Target: a distance to the site's neighbours of 2.675 Å (tolerance 0.002 Å) for ZrTi2NbSi4 (Pm), adjusted through the share of Si replaced by Ge. Method: PBE, CP2K. Within this data set, the setting takes the values 0, 6.25, 12.5 and 25 % only.

The first run, at 0 %, gives 2.626 Å. An end setting was used first and its value is too low. Only one side is left to search, and 12.5 % comes next, with 2.674 Å. The deviation from the target of 2.675 Å is within the tolerance, and the search ends after two runs.